# Finding the biaxial strain in the (001) plane at which ZrTeS2 (Pm) reaches a given volume per atom

In this exercise we look for the biaxial strain in the (001) plane at which ZrTeS2 (Pm) has a volume per atom of 24.81 Å³, within 0.06 Å³. The calculations are done with r2SCAN+D3(BJ) in VASP 6.6.1. Runs are available only at 0, +1, +2 and +3 %, and no intermediate settings may be used.

At +2 %, the starting point, the result is 24.64 Å³.

So far the value is too low. Since stretching a crystal usually gives it more volume, the next setting should lie on the side that corrects this, and we therefore try +3 %, which gives 24.95 Å³. No available setting meets the tolerance. The target of 24.81 Å³ lies between the results for the neighbouring settings +2 % and +3 %, but both miss it by too much. Of the two, +3 % comes closest, giving 24.95 Å³, and a straight-line interpolation between them places the target at about +2.5 %.